The task is to find the strain along [0001] under uniaxial stress at which Sc (hcp) has a c-axis Drude plasma energy of 5.142 eV, within 0.020 eV. Calculations with PBEsol, run in VASP, provide the answer. The available runs cover -4.5, -3, -1.5 and 0 % and nothing in between.

The first run, at -1.5 %, gives 5.268 eV. The value is above the target. One point gives no direction, so we try 0 % next and get 5.131 eV. This result falls inside the tolerance, and the search stops here. Exactly 5.142 eV would lie at about -0.12 %, judging by interpolation between the runs.